The task is to find the pressure at which RuSi (P2_13) has a mean nearest-neighbour distance of 2.3768 Å, give or take 0.0005 Å. We use PBEsol in VASP 6.6.1 and try one setting after another. Only 0, 1.5, 3, 4.5 and 6 GPa are available as settings for the runs, and any answer must be chosen from among them.

Our first calculation, at 0 GPa, yields 2.3826 Å. With a value that is too high, we can use what physics tells us to pick the next setting. In this case pressure usually brings the atoms closer together, which points toward 1.5 GPa, and that setting gives 2.3799 Å.

A straight line through the last two runs reaches the target at about 3.2 GPa. The nearest setting available is 3 GPa, and it gives 2.3771 Å. The result lies within the tolerance, which means the search is finished. Reaching 2.3768 Å took three runs.